We looked for the pressure at which the lattice parameter c of YSc2InN4 (P4mm) comes to 9.35 Å, give or take 0.01 Å. All runs were done with PBE in CP2K. Runs exist for 0, 2.5, 5 and 7.5 GPa and for no other settings.

The search begins at 0 GPa, with a result of 9.41 Å.

The value so far is too high. Since pressure usually shortens the lattice parameters, the next setting to try is 2.5 GPa, which gives 9.35 Å.

It is within the tolerance, so the search is done after two runs.